The minimum direct gap of HfTiPb2O6 (Fm-3m) as a function of strain along [111] under uniaxial stress

At which strain along [111] under uniaxial stress does the minimum direct gap of HfTiPb2O6 (Fm-3m) reach 2.528 eV, within 0.007 eV? This is answered here by calculations with PBE in GPAW. Before these calculations, all structures were relaxed with PBEsol. For reference, the available settings are 0, +1.5, +3 and +4.5 %, and no others.

A first run is made at +3 %. The result is 2.458 eV. The value is below the target, and a single run cannot tell the direction, so we try +1.5 % next. The result is 2.508 eV. That was a step in the right direction, though too short. At 0 %, further along, the result is 2.530 eV. This lies within the tolerance, so the search ends after three runs. The exact target of 2.528 eV would lie at about +0.14 %, by interpolation between the runs.